For NaSrP (P-62m) I looked for the biaxial strain in the (0001) plane that gives a strain normal to the plane of 0.379 %, accepting a deviation of up to 0.050 %. The calculations were done with PET-MAD-S 1.6 in UPET. For this check, calculations are possible at -1, -0.5, +0.5 and +1 % only, and I cannot add intermediate settings.

The first run, at −0.5 %, gives 0.236 %. The value so far is too low. Since a crystal that is stretched in a plane usually gets thinner across it, I moved to −1 %, which gave 0.475 %. I found no setting that works. −1 % and −0.5 % are adjacent settings whose results bracket 0.379 %, yet both miss it by more than the tolerance. The nearer one is −1 %, at 0.475 %. Linear interpolation puts the target at roughly −0.80 %.